Workflow record: minimum direct gap of Na2TaNbO6 (R3) controlled by biaxial strain in the (0001) plane

The aim was to find the biaxial strain in the (0001) plane at which the minimum direct gap of Na2TaNbO6 (R3) reached 2.68 eV, within 0.01 eV. Calculations with PBEsol in VASP were used to answer this. Calculations could be carried out only at -1, 0, +1 and +2 %.

The first run, at 0 %, gave 2.60 eV.

The value was below the target. Since one run gave no direction, a second run followed at −1 %, giving 2.68 eV.

This was within the tolerance of the target, and the search ended after two runs.